# Search over biaxial strain in the (100) plane for a target strain normal to the plane of Si2GeSnO8 (C2)

At which biaxial strain in the (100) plane does the strain normal to the plane of Si2GeSnO8 (C2) reach -0.547 %, within 0.100 %? PBE calculations in VASP answer this. Runs can be done only at -2.4, -1.2, +1.2 and +2.4 %.

A first calculation at -1.2 % yields 0.535 %.

The current result is too high. Because a crystal that is stretched in a plane usually gets thinner across it, the step goes to +1.2 %. It gives -0.520 %.

The result is close enough to -0.547 %, and the search ends here.